We sought the crystal among 10 crystals of space group I4/mmm whose band gap is 4.529 eV, within 0.200 eV. The band gap was calculated for one candidate at a time with HSE06 in VASP 6.6.1.

The formation energy of each candidate is known from earlier calculations and is listed below.

```
candidate	formation energy (eV/atom)
MgSn2SeS2	-0.6914
Al3W	-0.1083
Ca2HfO4	-3.2777
MgGe2SeS2	-0.5467
Sr2SnO4	-2.4684
Ca2PbO4	-1.9394
Sr2HfSe4	-1.8071
Sr2SiO4	-2.9201
MgPb2SeS2	-0.8184
Ca2SnO4	-2.4284
```

For crystals of space group I4/mmm, earlier results indicate that the band gap is mostly smaller where the formation energy is higher. The choice of candidates follows this trend.

We started with Ca2PbO4, which gave 2.840 eV. The last result fell short of the target. We therefore moved to a lower formation energy and calculated Sr2SiO4 (-2.9201 eV/atom), obtaining 5.834 eV. From the last two results, a linear estimate puts the target at a formation energy of roughly -2.4926 eV/atom. Among those left, Sr2SnO4 is nearest with -2.4684 eV/atom. It yielded 4.526 eV. It is therefore the crystal that was looked for. The search required three runs.